Here we search for the thickness of a film with (100) faces that gives YSc2In2N5 (C2/m) a surface energy of 2.03 J/m², within 0.01 J/m², using SevenNet-l3i5+D3(BJ) in SevenNet. Only the settings 4.7, 9.4, 14 and 18.7 Å are available for runs.

A first run at 14 Å gives 2.06 J/m². The value is too high. With only one run we cannot yet tell which direction lowers it, so a second run follows at 18.7 Å: 2.03 J/m². This is within the tolerance, so the search stops here.